Selecting among crystals of three elements by maximum zone-centre phonon frequency without LO shift

Out of 8 crystals of three elements, one with a maximum zone-centre phonon frequency without LO shift of 280.21 cm⁻¹ is wanted, within 10.00 cm⁻¹. The maximum zone-centre phonon frequency without LO shift of each candidate is calculated separately, with PET-MAD-S 1.6 in UPET 0.3.1.

The following table gives the volume per atom of the candidates, based on earlier calculations.

```
candidate  structure  volume per atom (Å³)
Hf2Ta3C5      I4/mmm                 11.61
Ti3SeS2           Cm                 15.65
Cs2SnF6        Fm-3m                 21.29
AlGaCo2       P4/mmm                 11.35
SrMgI4          R-3m                 39.01
GaBP2           P3m1                 15.73
Na6BiN         P-6m2                 23.83
AlMo6Sn         Pm-3                 15.90
```

Earlier results for crystals of three elements show that those with a larger volume per atom mostly have a lower maximum zone-centre phonon frequency without LO shift. This guides the choice of candidates. Starting with Hf2Ta3C5, the calculated maximum zone-centre phonon frequency without LO shift is 607.93 cm⁻¹. That is too high. A candidate with a larger volume per atom is needed, so Na6BiN (23.83 Å³) comes next and gives 281.41 cm⁻¹. With this result, the search for a crystal near 280.21 cm⁻¹ is complete.